**The lattice parameter b of ZrHf2Se6 (single layer) as a function of the share of Se replaced by S**

A search was made for the share of Se replaced by S at which the lattice parameter b of ZrHf2Se6 (single layer) equals 18.85 Å to within 0.03 Å, using PET-OMAD-S as implemented in UPET. Only the settings 0, 33.3, 66.7, 83.3 and 100 % can be examined, as the runs are restricted to these values.

The first calculation, at 33.3 %, gives 19.08 Å.
To learn how the value responds, a second run at 66.7 % follows the first, too high, result. It gives 18.91 Å.
According to a linear estimate from the last two runs, the target lies near 78 %. At 83.3 %, the nearest setting available, the calculation yields 18.84 Å.
This lies within the tolerance, and the search ended there.